Task: find the thickness of a film with (110) faces at which the band gap of CdS (zinc blende) reaches 1.606 eV, within 0.020 eV. Calculations with PBE+D3 in PySCF answer this. Crystal structures were relaxed beforehand with PBE. Only the following settings are available for runs: 6.2, 10.4, 14.5 and 18.7 Å.

The first run, at 6.2 Å, gives 1.808 eV.

The first run already used a setting at the end of the range, and its value came out too high. That leaves only the settings on one side of it, so the next run uses 10.4 Å. It gives 1.592 eV. The result lies within the tolerance, and no further runs are needed.